Which of the 11 crystals of four elements has a minimum direct gap of 0.583 eV, to within 0.060 eV? Calculations with revPBE+D3(BJ) in CP2K answer this, taking one candidate at a time. The geometries were taken from a prior relaxation with PBE. The mean atomic mass of each candidate, known beforehand, is given in the table.

```
candidate   structure  mean atomic mass (u)
SrCdTeO          Cmcm                    86
Na5SrCaP3       I-4m2                    34
SrHgTeO          Cmcm                   108
AlGa2BAs4          Pm                    60
MgZnIn4O8       F-43m                    48
AlGa2InO6          Cm                    38
GaInCu2O4       P-3m1                    47
AlGaIn2N4          Cm                    48
MgZnCd2Te4         Cm                   103
Cs5SrCaP3       I-4m2                    89
SrMgTeO          Cmcm                    64
```

Rule from earlier results, limited to crystals of four elements: a higher mean atomic mass mostly goes with a smaller minimum direct gap. This rule guides the choice.

The first run, on SrCdTeO, yields 0.363 eV.

Since the value lies below the target, AlGa2BAs4 is chosen for its lower mean atomic mass of 60 u. It yields 0.612 eV.

This is the crystal sought. The search is complete after two runs.